Here the question is which crystal among 9 films that contain zirconium reaches an ionisation energy of 7.1 eV, within 0.1 eV. We calculate the ionisation energy candidate by candidate with PBEsol in the unnamed plane-wave code. Before starting, we gather the band gap of each candidate from earlier calculations in the following table.

```
candidate,crystal structure,film,band gap (eV)
ZrSeO(001),P2_13,8.7 Å,1.4
ZrSiC2(10-10),P6_3mc,14.3 Å,0.2
Sr2ZrTiO6(100),I4/m,8.4 Å,3.0
Zr2SO3(100),–,"10 Å, S at the surface",1.3
ZrInAgTe3(010),P2_1/m,8.2 Å,0.7
Zr5S2O8(101),–,"15 Å, S at the surface",2.1
Zr5Ti5Se2O18(100),–,"10 Å, Se at the surface",2.1
ZrTiPb2O6(010),Amm2,8.0 Å,2.7
ZrTiO4(110),C2/m,11.0 Å,3.3
```

For films that contain zirconium, earlier results suggest that a larger band gap mostly goes with a higher ionisation energy. This trend helps us decide which candidate to try next. We start with Zr5Ti5Se2O18(100), whose ionisation energy comes out as 6.9 eV. That falls short of the target, so we move to Sr2ZrTiO6(100), which has a larger band gap of 3.0 eV. The calculation gives 6.1 eV. The rule of thumb fails for Sr2ZrTiO6(100), whose result lies further from the target than before. The band gap alone does not settle the matter, and we carry on. Because the value is below the target, we look for a larger band gap and take ZrTiO4(110) (3.3 eV). Its result is 7.1 eV. This matches the target of 7.1 eV, so the search stops after three runs.